This search covers 12 films with (001) faces. The target is an electron affinity of 2.01 eV, within 0.10 eV, calculated with PBE in the unnamed code for one candidate at a time. From earlier calculations, the candidates have the following values of band gap.

```
candidate	crystal structure	film	band gap (eV)
Sn(001)	diamond	11.6 Å, H-capped	0.30
Ca3Sn2Br10(001)	–	11 Å, Sn at the surface	2.93
CaBr2(001)	rutile	8.8 Å	4.27
MgO(001)	rock salt	4.3 Å	3.30
CO2(001)	P4_12_12	7.1 Å	5.46
RbF(001)	rock salt	17.2 Å	4.88
AgP2(001)	P2_1/c	18.1 Å	0.25
HfTiO4(001)	P2/c	7.6 Å	2.48
MgSiO3(001)	C2/m	5.6 Å	2.78
HfO2(001)	rutile	14.6 Å	3.58
Mg2ZnO3(001)	Immm	4.5 Å	0.40
In2MoO6(001)	P4_2/mnm	9.6 Å	1.42
```

For films with (001) faces, previous results indicate that the electron affinity is mostly smaller where the band gap is larger. Candidates are chosen accordingly.

First, Sn(001) is calculated, giving 4.53 eV.

Since the result is too high, HfO2(001) is chosen next for its larger band gap of 3.58 eV. The result is 2.02 eV.

With the target at 2.01 eV, this result is close enough, and the search concludes with this crystal.